The aim is a crystal with a maximum atomic spin moment of 0.809 μB, within 0.100 μB, chosen from 10 crystals of space group C2/m that contain oxygen. Candidates are calculated one by one with PBE in SIESTA. I start from the mean nearest-neighbour distance of the candidates, which is known from earlier calculations:

```json
[
  {"candidate": "Ti3VO8", "mean nearest-neighbour distance (Å)": 1.944},
  {"candidate": "VMn3O8", "mean nearest-neighbour distance (Å)": 1.891},
  {"candidate": "CrPdO2", "mean nearest-neighbour distance (Å)": 1.992},
  {"candidate": "CuCrO2", "mean nearest-neighbour distance (Å)": 1.904},
  {"candidate": "Ti3NbO8", "mean nearest-neighbour distance (Å)": 1.984},
  {"candidate": "HfTi2NbO8", "mean nearest-neighbour distance (Å)": 2.010},
  {"candidate": "ZrV3O8", "mean nearest-neighbour distance (Å)": 1.942},
  {"candidate": "NaLiNi2O4", "mean nearest-neighbour distance (Å)": 1.996},
  {"candidate": "CrPtO2", "mean nearest-neighbour distance (Å)": 1.992},
  {"candidate": "Mn3CrO8", "mean nearest-neighbour distance (Å)": 1.892}
]
```

Earlier results for crystals of space group C2/m that contain oxygen show that those with a larger mean nearest-neighbour distance mostly have a smaller maximum atomic spin moment. I use this to guide my choice. To begin, I calculate CrPdO2 and obtain a maximum atomic spin moment of 2.549 μB. Too high, then. I move to HfTi2NbO8, whose mean nearest-neighbour distance is larger at 2.010 Å, and get 0.217 μB. A straight line through the last two results puts the target at a mean nearest-neighbour distance of about 2.005 Å. Of the crystals left, NaLiNi2O4 comes nearest, at 1.996 Å, and it gives 0.744 μB. This is near enough to 0.809 μB, and I take this crystal as the one sought.